# Screening of crystals that contain tin for a target formation energy

Target: a formation energy of -1.8526 eV/atom, within 0.1000 eV/atom, among 11 crystals that contain tin. Each candidate is calculated separately with PW91 in VASP.

Earlier calculations give the following values of the volume per atom for the candidates.

| candidate | structure | volume per atom (Å³) |
|---|---|---|
| In7Ag4Sn | P-43m | 25.37 |
| BaSnCO | P3m1 | 21.13 |
| BaSrTiSnO6 | Pmmm | 13.45 |
| CoCu5Sn6 | R-3 | 18.90 |
| VSnPbC | P3m1 | 21.36 |
| Zr3Sn | Fm-3m | 22.26 |
| TiSnPb2O6 | Pmm2 | 13.76 |
| BaSnB2O6 | R-3 | 13.28 |
| Si5Sn | R32 | 18.11 |
| GeSn4C3 | P-43m | 19.56 |
| TiNiSn | half-Heusler | 17.58 |

Among crystals that contain tin, a larger volume per atom mostly goes with a higher formation energy, according to earlier results. The choice of the next candidate follows this trend.

CoCu5Sn6 is taken first. Result: -0.0358 eV/atom. The value is above the target. The next candidate, BaSrTiSnO6, has a smaller volume per atom (13.45 Å³) and gives -2.7284 eV/atom. Too low. Moving to a larger volume per atom, TiNiSn (17.58 Å³) is calculated next and gives -0.5422 eV/atom. Linear estimate from the last two points: target at a volume per atom of about 15.10 Å³. Closest remaining candidate: TiSnPb2O6, at 13.76 Å³. Result: -1.9186 eV/atom. This meets the target within the tolerance, and the search among the crystals ends here.